We sought the biaxial strain in the (001) plane at which AlSb (zinc blende) had a minimum direct gap of 1.574 eV, within 0.020 eV, and answered the question with LDA in VASP. Only the settings -1.5, 0, +1.5 and +3 % were open to calculation.

At 0 %, the first calculation yielded 1.518 eV. The value was too low. Since one run alone did not indicate the direction, a second one followed at +3 %, giving 1.100 eV. The change had moved the value away from the target. The search therefore turned to the other side, at -1.5 %, which gave 1.579 eV. This lay within the tolerance of the target, and the search ended there after three runs.